The biaxial strain in the (100) plane at which TaNbSb2 (Imm2) reaches a target volume per atom

This section looks at the volume per atom of TaNbSb2 (Imm2). We look for the biaxial strain in the (100) plane where it equals 21.02 Å³, within 0.03 Å³. All runs use PET-OMAD-S in UPET. The runs are limited to -1.6, -0.8, 0, +0.8 and +1.6 %.

We begin with a run at +0.8 %. It gives 20.87 Å³.

The result was too low, so the setting had to change. From physics, stretching a crystal usually gives it more volume. This points to +1.6 %, which gave 21.00 Å³. That is close enough to the target of 21.02 Å³. The search stops here.